**Finding the biaxial strain in the (111) plane that gives CaS (rock salt) the wanted volume per atom**

Using Quantum ESPRESSO with PBE+D3, I searched for the biaxial strain in the (111) plane at which the volume per atom of CaS (rock salt) comes to 22.517 Å³, within 0.040 Å³. Calculations were possible at -0.8, 0, +0.8 and +1.6 %, and at no other settings.

Starting point 0 %, result 22.736 Å³.

The value so far is too high. Since stretching a crystal usually gives it more volume, the next run goes to −0.8 %, which gives 22.501 Å³.

Close enough to the target of 22.517 Å³. Done after two runs.

For exactly 22.517 Å³, interpolation between the runs gives roughly −0.746 %.